The question is at which biaxial strain in the (001) plane the density of states near the Fermi level of YFe2Si2 (I4/mmm) reaches 0.87 states/eV per atom, within 0.01 states/eV per atom. Calculations with PBEsol in VASP answer it. Calculations are available only at -1, 0, +1 and +2 %, so the answer must be chosen from these settings.

The search begins at 0 % with a value of 0.93 states/eV per atom.

The value is above the target. As a single point gives no direction, the next run is at +1 %, which yields 0.87 states/eV per atom. This agrees with the target of 0.87 states/eV per atom within the tolerance, so the search ends after two runs.